The objective is to find, among 10 crystals of space group P3m1 that contain selenium, a crystal whose Debye temperature is 210.1 K within 4.0 K. Each candidate is calculated separately with Stillinger-Weber in LAMMPS. The table below lists the mean nearest-neighbour distance of each candidate, as known from earlier calculations.

```
candidate,mean nearest-neighbour distance (Å)
Cd3HgTeSe3,2.641
Zn4TeSeS2,2.416
Cd4SeS3,2.535
Cd5HgSe4S2,2.575
HgCdSe2,2.623
Cd6TeSeS4,2.553
Cd3HgTe2Se2,2.670
Cd3TeSeS,2.604
Zn3HgSe4,2.471
Zn5HgTe3Se3,2.530
```

Previous results for crystals of space group P3m1 that contain selenium suggest that a larger mean nearest-neighbour distance is mostly accompanied by a lower Debye temperature. The next candidate is chosen on this basis.

1. The initial candidate is Cd3HgTe2Se2, which gives 197.5 K.
2. With the result too low, a candidate with a smaller mean nearest-neighbour distance is selected, namely Cd3HgTeSe3 at 2.641 Å. It yields 209.9 K.

The search is therefore complete, with this crystal as the result after two runs.